### A search over biaxial strain in the (010) plane for a chosen density of states near the Fermi level of FeCo2NiB2 (Cm)

The aim was to find the biaxial strain in the (010) plane at which the density of states near the Fermi level of FeCo2NiB2 (Cm) reached 0.972 states/eV per atom, within 0.008 states/eV per atom. This was done with PBEsol calculations in SIESTA 5.4.2. Runs could be performed only at -2, -1, 0 and +1 %.

The first run, at 0 %, gave 1.033 states/eV per atom. The value was too high. Since one run alone did not show which way to go, a second run followed at −2 %, giving 0.953 states/eV per atom.

The target lay between the results at −2 % and 0 %, so the next run was made at −1 %, which gave 0.995 states/eV per atom. For −2 % and −1 %, two neighbouring settings, the results enclosed the target of 0.972 states/eV per atom without either coming within the tolerance. I therefore recorded −2 % as the closest, with 0.953 states/eV per atom. Along a straight line between the two results, the target was reached at about −1.5 %.